### Strain along [1-100] under uniaxial stress and the Fermi velocity of Ti (P6/mmm)

PBE calculations in Elk 10.4.9 locate the strain along [1-100] under uniaxial stress that gives Ti (P6/mmm) a Fermi velocity of 2.272 ×10⁵ m/s, within 0.004 ×10⁵ m/s. These calculations use structures previously relaxed with PBEsol. The setup permits calculations at -1, -0.5, 0, +0.5 and +1 % and at no other settings.

A first calculation at 0 % returns 2.308 ×10⁵ m/s. Too high. Since one point does not fix the direction, a second run at +0.5 % follows and yields 2.274 ×10⁵ m/s. That meets the target of 2.272 ×10⁵ m/s within the tolerance, and the search stops.